Here we're looking for the thickness of a film with (110) faces that gives BeSe (zinc blende) a mean nearest-neighbour distance of 2.2110 Å, within 0.0040 Å. The calculations are done with r2SCAN in VASP 6.6.1. We can only run it at 3.7, 9.2, 14.6 and 20.1 Å, so those are the settings to pick from.

At 3.7 Å, the result is 2.1296 Å.

Here the first run already used the outermost setting and landed too low. With only one side left to try, we take 14.6 Å, and the result is 2.2048 Å.

We're getting closer, but we need to go further. At 20.1 Å we get 2.2136 Å.

This is close enough to 2.2110 Å, within the tolerance, so the search is done after three runs.